## Target density of LiAlO2 (P3m1): scan over share of Al replaced by Ga

The task was to find the share of Al replaced by Ga at which the density of LiAlO2 (P3m1) reached 4.0 g/cm³, within 0.1 g/cm³. This was answered with calculations using PBE in ABINIT. Calculations were possible only at 0, 33.3, 66.7 and 100 %, so the search was restricted to these settings.

The search began with a run at 66.7 % and a result of 3.6 g/cm³. Because the value was too low and one run could not tell the direction, the next run was placed at 0 %. It gave 2.7 g/cm³.

A linear estimate from the last two runs put the target at about 96 %, so we ran at 100 %, the closest setting available. It gave 4.0 g/cm³. That result was close enough to 4.0 g/cm³, so the search stopped after three runs.